Searching crystals of space group P-43m for a target elastic constant C11

The search covers 12 crystals of space group P-43m and seeks an elastic constant C11 of 45.92 GPa, within 10.00 GPa. The elastic constant C11 of each candidate is calculated separately with PET-OMat-S in UPET 0.3.1. For each candidate, the volume per atom is known from earlier calculations and is given below.

\begin{tabular}{lr}
\hline
candidate & volume per atom (Å³) \\
\hline
Mg3Ag2Te4 & 31.709 \\
Si3Sn5 & 30.044 \\
GaIn3N4 & 14.912 \\
Sc3BePS4 & 19.895 \\
B3AsN4 & 7.839 \\
Zn3BeS4 & 18.644 \\
In4SbAs3 & 31.349 \\
Si3Bi4 & 32.388 \\
Mg3Ag2Se4 & 25.906 \\
Mg3Ag2S4 & 22.711 \\
Rb4MoS4 & 34.430 \\
Nb4Co4SiGe3 & 15.438 \\
\hline
\end{tabular}

Among crystals of space group P-43m, a larger volume per atom mostly goes with a smaller value of elastic constant C11, according to earlier results. The search makes use of this.

Starting with In4SbAs3, the elastic constant C11 is found to be 65.10 GPa.

To bring the value down, the next candidate is Si3Bi4, with a larger volume per atom of 32.388 Å³. Its result is 49.80 GPa.

This crystal fulfils the condition, which concludes the search.